# Finding the thickness of a film with (110) faces that gives InN (zinc blende) a chosen mean nearest-neighbour distance

This section searches for the thickness of a film with (110) faces that gives InN (zinc blende) a mean nearest-neighbour distance of 2.114 Å, within 0.002 Å, using PBEsol in Quantum ESPRESSO. Only the settings 5.3, 7.1, 8.8 and 10.6 Å can be used for runs.

A first run at 5.3 Å yields 2.082 Å. The first run used the setting at one end of the available range, and its result was too low. That leaves only the settings on one side, so the workflow moves on to 7.1 Å, which gives 2.099 Å. The result moved toward the target without reaching it, so the next run goes further, to 8.8 Å, and gives 2.111 Å. Still short of the target after a step in the right direction, we go on to 10.6 Å. The result is 2.115 Å. This meets the target within the tolerance, and the search is complete after four runs.